Finding the biaxial strain in the (10-10) plane at which Li9P2N (R-3m) reaches a target density

We sought the biaxial strain in the (10-10) plane at which the density of Li9P2N (R-3m) reaches 1.15 g/cm³, within 0.01 g/cm³, using PBEsol calculations in Quantum ESPRESSO 7.5. Within this study, runs can be made at -3, -1.5, 0, +1.5 and +3 % and at no other setting.

Our initial setting of 0 % gives 1.18 g/cm³. At this stage the result was too high. It is known that stretching a crystal usually lowers its density, so +3 % was chosen next, giving 1.12 g/cm³. The linear estimate from the last two runs is about +1.5 %. Choosing the nearest setting, +1.5 %, gives 1.15 g/cm³. Since this result is within the tolerance, no further runs were needed. In total, the search took three runs.